Given 13 crystals of space group Immm, we look for one whose Debye temperature equals 608.3 K within 20.0 K, calculating candidates one by one with PET-OMat-S in UPET 0.3.1. The mean atomic mass is already known for each candidate:

| candidate | mean atomic mass (u) |
|---|---|
| SrY2CoO5 | 45 |
| Ni3Ru2Si10 | 44 |
| Zr4CrN5 | 49 |
| Zr3Ti2N5 | 44 |
| MnFeNi5Pt | 75 |
| NbV2SnO8 | 37 |
| SnPb2Se2S | 121 |
| Hf4NbN5 | 88 |
| Co2PtSi6 | 53 |
| VPt2 | 147 |
| V3CN2 | 32 |
| In5Fe6Pb | 93 |
| Hf3CN2 | 96 |

In earlier results for crystals of space group Immm, crystals with a higher mean atomic mass mostly have a lower Debye temperature. This rule, which applies to crystals of space group Immm, directs the search. Start with Zr3Ti2N5. The result is 675.7 K. The result exceeds the target. We therefore choose Zr4CrN5, whose mean atomic mass is higher (49 u), and obtain 621.5 K. The result meets the target of 608.3 K, so this is the crystal that was looked for.